### The minimum direct gap across crystals that contain lead and the crystal closest to a target

Which of these 8 crystals that contain lead has a minimum direct gap of 2.012 eV, within 0.060 eV? We calculate the minimum direct gap one candidate at a time with LAK in VASP. The atoms sit where a prior rev-vdW-DF2 relaxation put them. The mean atomic mass of each candidate is already known and listed here.

```
candidate	structure	mean atomic mass (u)
MgPbO2	P4mm	66
SnPbTeS	R3m	121
SnPbO2	P4/nmm	89
Pb2Sb2O5	P-3m1	82
PbHClO	C2/m	65
SnPb4Te4Se	R3m	154
GePbI2Br2	R-3m	116
GePbI2Cl2	R-3m	101
```

The choice follows a trend seen for crystals that contain lead. Earlier results show that a higher mean atomic mass mostly comes with a smaller minimum direct gap.

Starting with GePbI2Br2, we get 1.782 eV.

Below the target, so a lower mean atomic mass is next: SnPbO2 with 89 u. Result: 1.997 eV.

That matches the target 2.012 eV within the tolerance, so this is the crystal we wanted.